Task: among 10 crystals that contain aluminium, find one with an effective electron mass of 0.7 mₑ, within 0.1 mₑ. Each candidate is calculated in turn with mTASK in VASP. The geometries used here were relaxed with another method, HSE06.

Earlier calculations give the band gap of each candidate. The table lists them.

```
candidate           band gap (eV)
AlCdAgHgTe4 (I-4)            1.53
Sc4AlInN6 (Cmmm)             1.32
AlCuO2 (R-3m)                2.65
AlCd2AgTe4 (I-42m)           2.29
AlAgHg2Te4 (I-42m)           0.94
NaAlHg2S4 (I-42m)            2.18
ZrAl2PbO6 (R32)              3.16
AlAgHg2S4 (I-42m)            1.61
ZnAlPS (R3m)                 3.66
AlAuHg2S4 (I-42m)            0.98
```

The rule for crystals that contain aluminium is simple. A larger band gap mostly comes with a larger effective electron mass. So band gap guides the search.

First candidate: AlCd2AgTe4. Result: 0.2 mₑ. That is too low. So a crystal with a larger band gap is next: ZrAl2PbO6, with 3.16 eV. It gives 1.3 mₑ. A linear estimate from the last two results gives a band gap of about 2.69 eV. The closest remaining candidate is AlCuO2 (2.65 eV). Its result is 0.7 mₑ. This crystal fits. The search stops here.